The elastic constant C12 of crystals that contain iodine: a targeted screening

Among 11 crystals that contain iodine, we seek one whose elastic constant C12 equals 37 GPa within 1 GPa, evaluating the candidates one after another with PBEsol in VASP. For each candidate, the formation energy has already been calculated, and these values are collected in the following table.

| candidate | formation energy (eV/atom) |
|---|---|
| CsRbZrI6 (F-43m) | -1.439 |
| CuI (wurtzite) | -0.286 |
| Ca2AsI (R-3m) | -1.498 |
| KGeI3 (cubic perovskite) | -0.932 |
| Ca2PI (P3m1) | -1.441 |
| RbKPtI6 (F-43m) | -0.970 |
| Ba2PI (R-3m) | -1.538 |
| Cd2PI (P3m1) | -0.251 |
| Ca2SbI (R-3m) | -1.340 |
| NaAg3I4 (P-43m) | -0.590 |
| RbI (CsCl type) | -1.622 |

Previous results for crystals that contain iodine suggest that their elastic constant C12 mostly rises with the formation energy, being higher where the formation energy is higher. This relation guided which candidates were tried.

1. For the first candidate, Ca2PI, the calculation gives 20 GPa.
2. The value falls short of the target, so the next candidate has a higher formation energy. This is NaAg3I4, with -0.590 eV/atom, and it gives 24 GPa.
3. To raise the result, we choose a crystal with a higher formation energy, Cd2PI at -0.251 eV/atom, which gives 37 GPa.

Since this result lies within the tolerance, the crystal is the one sought, and no further candidates were needed.